**Finding a desired surface energy among films with (11-20) faces that contain palladium**

This search covers 11 films with (11-20) faces that contain palladium. We seek a surface energy of 1.83 J/m² within 0.03 J/m². Each candidate is calculated in turn with EAM in LAMMPS 22 Jul 2025. Known values of mean nearest-neighbour distance from earlier calculations:

\begin{tabular}{lrrr}
\hline
candidate & crystal structure & film & mean nearest-neighbour distance (Å) \\
\hline
Ni2Pd(11-20) & P-3m1 & 3.9 Å & 2.48 \\
PdPt(11-20) & R-3m & 8.4 Å & 2.65 \\
AuPd(11-20) & R-3m & 5.7 Å & 2.68 \\
NiPd(11-20) & R-3m & 6.7 Å & 2.54 \\
FePd(11-20) & R-3m & 5.3 Å & 2.56 \\
Ag3Pd(11-20) & P-6m2 & 4.2 Å & 2.73 \\
Co2NiPd(11-20) & R-3m & 6.4 Å & 2.48 \\
Ni4PdPt2(11-20) & R3m & 5.3 Å & 2.50 \\
CoPd(11-20) & R-3m & 8.0 Å & 2.55 \\
AgAu2Pd(11-20) & P-6m2 & 8.7 Å & 2.72 \\
CoNiPd(11-20) & P3m1 & 6.5 Å & 2.49 \\
\hline
\end{tabular}

Among films with (11-20) faces that contain palladium, those with a larger mean nearest-neighbour distance mostly have a lower surface energy, according to earlier results. The search uses this trend.

The search begins with Co2NiPd(11-20), which gives 1.93 J/m². Too high, so a crystal with a larger mean nearest-neighbour distance is tried: Ni4PdPt2(11-20), at 2.50 Å, which gives 2.09 J/m². Ni4PdPt2(11-20) breaks the rule of thumb. Its result lies further from the target. Other factors besides mean nearest-neighbour distance matter. The search continues. Since the value is too high, we try FePd(11-20). Its mean nearest-neighbour distance of 2.56 Å is larger. The result is 1.82 J/m². The tolerance is met. The search is complete after three runs.